**Which of the crystals of four elements has the wanted band gap**

The task here is to find, among 9 crystals of four elements, a crystal whose band gap is 5.4 eV within 0.1 eV. Each candidate is calculated in turn with PBE0@PBE in GPAW. The atomic positions and cell shapes had already been relaxed with PBEsol before the present calculations. Before the search begins, the mean atomic mass is known for all candidates. The values are listed below.

| candidate | structure | mean atomic mass (u) |
|---|---|---|
| KNaI2O8 | R-3m | 36.99 |
| CsKMgS2 | P-4m2 | 52.09 |
| ZnCdTeSe | R3m | 96.09 |
| MgZnCdS3 | P3m1 | 49.71 |
| NaLaZr2O6 | Fm-3m | 44.03 |
| BaCaZr2O6 | P4/mmm | 45.59 |
| Sr2NbBiO6 | Pmm2 | 57.31 |
| La2YAl3O9 | Cmmm | 39.44 |
| Na5InSe2S2 | P2_1 | 45.18 |

Among crystals of four elements, a higher mean atomic mass mostly goes with a smaller band gap, as earlier results show. This tells us which candidates to try first.

We begin with ZnCdTeSe, whose band gap comes out at 2.3 eV.

To raise the value, the next candidate is CsKMgS2, with a lower mean atomic mass, namely 52.09 u. Its result is 3.8 eV.

This is too low, so the next candidate should have a lower mean atomic mass. We take La2YAl3O9, with a mean atomic mass of 39.44 u, and obtain 5.7 eV.

From a straight line through the two latest results, the target should be near a mean atomic mass of 41.44 u. The nearest candidate left is NaLaZr2O6, at 44.03 u, with a result of 5.4 eV.

The result agrees with the target within the tolerance, so the search ends with this crystal.